The biaxial strain in its plane at which the ionisation energy of GeSe (single layer) comes to 4.373 eV, within 0.040 eV, is sought. Calculations were performed with r2SCAN+rVV10 in VASP. Prior to these calculations, all structures were relaxed with PBEsol. No settings other than -1.5, 0, +1.5 and +3 % were considered in the calculations.

First, a run at +1.5 % is performed, giving 4.592 eV. As the value is too high and a single run gives no direction, a further run at −1.5 % is required. It gives 4.021 eV. By a linear estimate from the last two runs, the target lies at about +0.3 %. The run is made at the nearest available setting, 0 %, and gives 4.351 eV. This value lies within the tolerance, so the search was concluded after three runs.

A complete record of the runs, arranged in the order in which they were made, is given in the table below.

```
strain (%)	ionisation energy (eV)
1.5	4.592
-1.5	4.021
0	4.351
```